The 9 candidates are crystals that contain gallium, and the aim is a minimum direct gap of 0.359 eV within 0.070 eV. Calculations use PBE+rVV10L in VASP, one candidate per run. Relaxation of the structures was done earlier, with PBE, a different method. Listed below is the mean atomic mass of each candidate, known beforehand.

```
candidate          mean atomic mass (u)
GaAgSbCl (R3m)                     83.7
YScGa2N4 (R3m)                     41.2
GaInN2 (R-3m)                      53.1
Sr2NbGaO6 (Fm-3m)                  43.4
AlGaInAs3 (Imm2)                   72.7
ScAlGa2N4 (R3m)                    33.4
ScGa2InN4 (R3m)                    44.4
GaInO3 (Cm)                        46.5
SrGaGeH (P3m1)                     57.7
```

Earlier results for crystals that contain gallium show that those with a higher mean atomic mass mostly have a smaller minimum direct gap. This was used to guide the choice.

For AlGaInAs3, taken first, the minimum direct gap is 0.249 eV.

To bring the result up, SrGaGeH is calculated next, with a lower mean atomic mass of 57.7 u. It gives 0.339 eV.

The crystal sought has been found.